Tuning the strain normal to the plane of Ba4Ta2O9 (P6_3/m) through the biaxial strain in the (0001) plane

This section asks which biaxial strain in the (0001) plane gives Ba4Ta2O9 (P6_3/m) a strain normal to the plane of −2.7 %, within 0.3 %. Each run is a PBEsol calculation in the unnamed plane-wave code. Runs are only possible at the following settings: -2.4, -1.2, +1.2 and +2.4 %.

Our first run is at −1.2 % and gives 1.3 %. It is well established that a crystal that is stretched in a plane usually gets thinner across it. With the current value too high, the sensible next choice is +1.2 %, and it yields −1.3 %. From a linear estimate based on the last two runs, the target lies at about +2.5 %. Running at +2.4 %, the nearest available setting, yields −2.8 %. With the result inside the tolerance around the target of −2.7 %, the search is complete.